### Protocol: setting the mean nearest-neighbour distance of ZnTe (zinc blende) through the share of Zn replaced by Cd

The aim of this experiment is to find the share of Zn replaced by Cd at which ZnTe (zinc blende) has a mean nearest-neighbour distance of 2.7063 Å, with a tolerance of 0.0100 Å. The runs use bond-order in LAMMPS. The possible settings for a run are limited to 0, 25, 50, 75 and 100 %, so the answer has to be found among these values.

The first run, at 100 %, gives 2.8080 Å. The value obtained at the extreme setting used first is too high. This leaves only the settings on one side to be examined, beginning with 75 %, for which the calculation gives 2.7051 Å. With this the target of 2.7063 Å is met within the tolerance, and the search is complete.